Here 12 crystals of space group I-4 are searched for a band gap of 0.36 eV, within 0.07 eV, with one candidate at a time calculated by LDA in GPAW 26.7.0. The crystal structures had been relaxed with r2SCAN before these calculations.

Each candidate's mean atomic mass is known beforehand and appears in the table below.

| candidate | mean atomic mass (u) |
|---|---|
| Si4Ge5Sn | 59.42 |
| CdAg2SiTe4 | 108.33 |
| ZnCdSnPbAs4 | 100.42 |
| AlAg2BS4 | 47.72 |
| GaCuHg2Te4 | 130.61 |
| GaAsS4 | 45.48 |
| HfGe5Pb4 | 137.04 |
| GaCuHg2Se4 | 106.29 |
| ZnBeSn2As4 | 76.44 |
| CuAg2PSe4 | 78.27 |
| Si9C | 26.48 |
| Si5GeN8 | 23.22 |

The choice is guided by earlier results for crystals of space group I-4: in these, a higher mean atomic mass mostly comes with a smaller band gap. Calculated first, Si5GeN8 gives 3.58 eV. Since the result is too high, the next candidate has a higher mean atomic mass. This is GaCuHg2Te4, at 130.61 u, and it gives 0.00 eV. Linear estimation from the last two results suggests a mean atomic mass of about 119.81 u. Nearest among those left is CdAg2SiTe4, with 108.33 u, which gives 0.40 eV. Since this is within the tolerance of the target value, this crystal is the one that was looked for, found after three runs.